**Searching crystals of the CdI2 type that contain bromine for a chosen band gap**

We search 9 crystals of the CdI2 type that contain bromine for a band gap of 2.31 eV, within 0.09 eV. Candidates are calculated one by one with rev-vdW-DF2 in VASP 6.6.1. Earlier calculations give the mean nearest-neighbour distance of each candidate:

| candidate | mean nearest-neighbour distance (Å) |
|---|---|
| SnBr2 | 3.01 |
| CuBr2 | 2.58 |
| CrBr2 | 2.64 |
| FeBr2 | 2.60 |
| PbBr2 | 3.06 |
| CoBr2 | 2.57 |
| MgBr2 | 2.68 |
| NiBr2 | 2.53 |
| MnBr2 | 2.68 |

Earlier results for crystals of the CdI2 type that contain bromine link the two properties: a larger mean nearest-neighbour distance usually means a larger band gap. We use this to choose.

1. First comes SnBr2, with a result of 1.80 eV.
2. That is too low. So we take a crystal with a larger mean nearest-neighbour distance: PbBr2, at 3.06 Å. It gives 2.32 eV.

The target was 2.31 eV, and this crystal meets it. We stop after two runs.